Calculations with optB86b-vdW in VASP are used to identify the strain along [010] under uniaxial stress that brings the band gap of Ta2O5 (Cmmm) to 2.195 eV, within 0.007 eV. The calculations rest on crystal structures obtained beforehand by relaxation with PBE. The set of permitted settings comprises -2, -1, 0, +1 and +2 % and nothing beyond these.

An initial calculation at 0 % yields 2.166 eV.

The result lies below the target. Since one run alone does not show which way to go, a further calculation follows at +1 %. It yields 2.200 eV.

This value lies within the tolerance, and the search concludes.